I wanted to find the strain along [111] under uniaxial stress at which the uniaxial stress of RuSi (P2_13) reaches 4.2 GPa, within 1.0 GPa, using PBE calculations in VASP 6.6.1. Only the settings -3, -1.5, +1.5 and +3 % are open to me for calculations.

The first run, at -3 %, gave -10.8 GPa. The last value was too low. Because more stretching needs more tensile stress, I chose -1.5 % for the next run, and it gave -5.2 GPa. From a straight line through the last two runs I expected the target near +1.0 %. The run at +1.5 %, the nearest setting, gave 4.8 GPa. The result lies within the tolerance of the target, so no further runs are needed.